### Finding the share of Pt replaced by Pd that gives PtGe (Pnma) a target lattice parameter b

We want the share of Pt replaced by Pd at which PtGe (Pnma) has a lattice parameter b of 3.67 Å, to within 0.01 Å. The runs use PBEsol in GPAW. The available settings are 0, 25, 50, 75 and 100 %. There are no runs at any other setting.

The first calculation, at 50 %, yields 3.64 Å. That is too low, and one run does not tell us which way to go. So a second run at 0 %: it gives 3.69 Å. Draw a straight line through the last two points: it hits the target near 20 %. We take 25 %, the closest setting, and get 3.67 Å. Inside the tolerance. The search finishes after three runs.